Searching crystals of four elements for a target effective hole mass

This search goes through 10 crystals of four elements one at a time, calculating the effective hole mass with PBE in the unnamed code, until one reaches 7.527 mₑ within 0.090 mₑ.

Previous calculations provide the band gap for every candidate, listed below.

| candidate | band gap (eV) |
|---|---|
| Ca2Be4As3P (Cm) | 0.622 |
| LuCuSeS (I4_1md) | 0.902 |
| Ba2LaSbO6 (R-3) | 3.849 |
| Al4SbAs2P (Pmm2) | 0.770 |
| Sc3AlGaN5 (Imm2) | 0.878 |
| Cd6Te2SeS3 (P31m) | 0.296 |
| LiV2HO6 (R3) | 2.196 |
| Mg2Zn3Te3Se2 (R3m) | 0.685 |
| YSc5In2N8 (R3m) | 0.674 |
| KTaBi2O6 (P4mm) | 1.716 |

Going by earlier results for crystals of four elements, candidates with a larger band gap should mostly have a larger effective hole mass, so the choice is made on that basis.

The search starts with Sc3AlGaN5, giving 0.444 mₑ. That is too low, so next is a crystal with a larger band gap: Ba2LaSbO6, at 3.849 eV. It gives 7.490 mₑ. This meets the target of 7.527 mₑ, so it is the crystal in question.